### Finding the thickness of a film with (100) faces that gives KAlF4 (I-4m2) the wanted electron affinity

At what thickness of a film with (100) faces does the electron affinity of KAlF4 (I-4m2) come to 3.25 eV, within 0.01 eV? This is settled by calculations with GPAW using LDA. The crystal structures used here had previously been relaxed with PBE. It should be kept in mind that the available settings are limited to 7.3, 11, 14.6 and 18.3 Å.

At 7.3 Å, the initial calculation yields 3.19 eV.

A value that is too low at the very end of the range leaves only the settings on one side to be tried, and the search accordingly moved to 14.6 Å, where the result was 3.34 eV.

Because the target falls between what was found at 7.3 Å and at 14.6 Å, the search continues at 11 Å, between the two, and obtains 3.25 eV.

As this result falls within the tolerance around the target of 3.25 eV, the search stopped at this point.

Taken together, these calculations are summarized below in the order in which they were made.

| thickness (Å) | electron affinity (eV) |
|---|---|
| 7.3 | 3.19 |
| 14.6 | 3.34 |
| 11 | 3.25 |